## Searching crystals that contain gallium for a wanted minimum direct gap

Out of 10 crystals that contain gallium, which one has a minimum direct gap of 0.45 eV (within 0.10 eV)? To find out, we calculated the minimum direct gap for the candidates one after the other, using r2SCAN+D3(BJ) in GPAW. The structures we used were relaxed beforehand with a different method, PBEsol. The known mean atomic mass values of the candidates are these:

\begin{tabular}{lr}
\hline
candidate & mean atomic mass (u) \\
\hline
AlGa3O6 (Cm) & 33 \\
GaInS3 (R32) & 56 \\
GaAlN2 (Pmc2\_1) & 31 \\
GaIn2P3 (I-4m2) & 65 \\
GaBP2 (P-4m2) & 36 \\
Ga3AsP2 (I-4m2) & 58 \\
Ga5Sb4As (I-4) & 91 \\
AlGa3Sb2P2 (Pmm2) & 68 \\
GaInP2 (P-4m2) & 62 \\
Ga2In4As5P (C2) & 84 \\
\hline
\end{tabular}

Our choice was guided by earlier results for crystals that contain gallium, where those with a higher mean atomic mass mostly have a smaller minimum direct gap.

1. The first candidate is Ga3AsP2, and its minimum direct gap comes out as 1.79 eV.
2. This is higher than we want, so we went to Ga2In4As5P, whose mean atomic mass of 84 u is higher. We get 0.38 eV.

This crystal fits the target of 0.45 eV, and the search ends after two runs.